We determine the biaxial strain in its plane at which the minimum direct gap of HfSn2Se2S4 (single layer) reaches 1.041 eV to within 0.010 eV, using PBEsol calculations performed with GPAW. All calculations were performed on structures previously relaxed at the PBE level. The set of settings at which runs were possible comprises -2.4, -1.2, 0, +1.2 and +2.4 % and no others.

A first calculation is made at 0 %, giving 1.140 eV. The result exceeds the target. As the direction of the dependence is not yet known, a further run at +1.2 % is performed, yielding 1.077 eV. The straight line through the preceding two runs meets the target at roughly +1.9 %. At the nearest available setting, +2.4 %, the result is 1.017 eV. With the target of 1.041 eV falling between the results for +1.2 % and +2.4 %, and no further setting available between them, the search ends without a result inside the tolerance. The nearest value, 1.017 eV, is obtained for +2.4 %. By linear interpolation, the target would correspond to approximately +1.9 %.